The goal is a crystal with an elastic constant C44 of 135 GPa, within 5 GPa, from among 12 crystals of space group P4/mmm that contain ruthenium. Each candidate is computed separately using MACE-MPA-0 in MACE. Earlier calculations provide the following formation energy for the candidates.

```
candidate   formation energy (eV/atom)
NaLaRu2O6                        -1.80
ZrRu2Mo                          -0.12
CaRuSO2                          -1.33
TiTa2Ru3                         -0.48
NbCo2Ru                          -0.13
NbCoRu2                          -0.11
Ta2Al5Ru                         -0.24
Al5CoRu4                         -0.65
Fe2CoRu                           0.08
TiNb2Ru3                         -0.39
IrRu                             -0.02
CoNi2PtRu4                        0.15
```

Among crystals of space group P4/mmm that contain ruthenium, a higher formation energy has mostly gone with a higher elastic constant C44 in earlier results. The choice of candidates follows this. For the first candidate, NaLaRu2O6, the calculated elastic constant C44 is 41 GPa. The result falls short of the target. The next candidate should have a higher formation energy, and CaRuSO2, at -1.33 eV/atom, is chosen. It yields 12 GPa. CaRuSO2 does not follow the expected trend, since its result lies further from the target. The formation energy is not the only influence. The search is continued. Since the value is too low, the search moves to a higher formation energy. TiNb2Ru3, with -0.39 eV/atom, gives 48 GPa. This is too low, so a crystal with a higher formation energy is next: Fe2CoRu, with 0.08 eV/atom. It gives 133 GPa. The result matches the target of 135 GPa within the tolerance. This crystal is the one looked for.